**Screening crystals that contain platinum by formation energy**

The search asks which of 11 crystals that contain platinum has a formation energy of −1.1522 eV/atom, within 0.0300 eV/atom. The formation energy is calculated with PBEsol in VASP, one candidate at a time.

Values of the volume per atom for all candidates, taken from earlier calculations, appear in the following table.

```
candidate   structure  volume per atom (Å³)
Mn3Pt2Re3        Amm2                 13.20
PdPt             Imm2                 14.73
ZrTi6PtSi8         Pm                 14.87
HfPt4Si3           Pm                 16.03
PtSi            P2_13                 14.71
Mn2NiPt          Cmmm                 13.29
YbPt5          P6/mmm                 17.56
PdPtIrSi3        P4mm                 13.73
CoPt             C2/m                 12.92
HfPt             Cmcm                 18.20
Zr2NiPtSi4         Pm                 15.51
```

Earlier results for crystals that contain platinum show that those with a larger volume per atom mostly have a lower formation energy, and this guided the choice of candidates.

The search starts with YbPt5, whose formation energy comes out at −0.5928 eV/atom. The result is too high. A crystal with a larger volume per atom is chosen next, namely HfPt, with 18.20 Å³, and the calculation gives −1.1424 eV/atom. With this the search ended, since this crystal meets the target of −1.1522 eV/atom, after two runs in total.